Question: which of 9 crystals of space group R3m reaches a maximum zone-centre phonon frequency without LO shift of 352.2 cm⁻¹, to within 6.0 cm⁻¹? Candidates are run one after another with r2SCAN in GPAW. For each candidate, the mean atomic mass is already available:

```
candidate	mean atomic mass (u)
AlInAs2	72.9
NaBiPI	97.5
MgHgTeSe	107.9
ZnHgSe2	106.0
HgZnTe2	130.3
Cd2SeS	84.0
ZnCdSe2	83.9
GaInAs2	83.6
CrCuS2	44.9
```

The choice is guided by earlier results for crystals of space group R3m, where the maximum zone-centre phonon frequency without LO shift is mostly lower when the mean atomic mass is higher. We start with ZnCdSe2, which gives 209.9 cm⁻¹. The result is below the target, so the next candidate should have a lower mean atomic mass. CrCuS2, with 44.9 u, comes out at 405.9 cm⁻¹. That is too high, so next comes a crystal with a higher mean atomic mass: AlInAs2, at 72.9 u. It gives 354.3 cm⁻¹. That fits, so the search stops with this crystal.